**Finding the biaxial strain in the (111) plane at which ScAl3 (Cu3Au type) reaches a target volume per atom**

The question addressed here is which biaxial strain in the (111) plane brings the volume per atom of ScAl3 (Cu3Au type) to 17.13 Å³, to within 0.03 Å³, and it is answered by a series of PBEsol calculations with GPAW 26.7.0. Within the present set of calculations, the setting can take only the values 0, +0.8, +1.6 and +2.4 %, and values in between are not accessible.

Starting at +1.6 %, we obtain 17.33 Å³. As the current result is too high and stretching a crystal usually gives it more volume, the search continues on the side this indicates, with +0.8 %. That run gives 17.12 Å³. Since this falls inside the tolerance, the search ends, after two runs in total.